Among 14 crystals of space group Pmn2_1, we look for one with a formation energy of -0.643 eV/atom, within 0.100 eV/atom. The formation energy is calculated with SevenNet-0 in SevenNet 0.13.0 for one candidate after another.

Earlier calculations have already provided the mean nearest-neighbour distance for all candidates. They are collected in the following table.

```
candidate,mean nearest-neighbour distance (Å)
TiCoSiGe,2.39
Pd2SiGe,2.49
LuTaO4,1.95
Zr2SiGe,2.65
HfSnO4,2.09
Ni2SiGe,2.34
PtIrGe2,2.51
CaSO4,1.62
HfIrSi2,2.59
LaTaO4,1.98
MnCoAs2,2.35
TaBiO4,2.05
CdHgS2,2.58
Pt2SiGe,2.46
```

Earlier results for crystals of space group Pmn2_1 show that those with a larger mean nearest-neighbour distance mostly have a higher formation energy. We use this to guide the choice. First we calculate PtIrGe2 and find -0.433 eV/atom. Too high, then, and so the next candidate should have a smaller mean nearest-neighbour distance. We take Pt2SiGe (2.46 Å) and find -0.609 eV/atom. This is the crystal we were looking for, and the search ends here after two runs.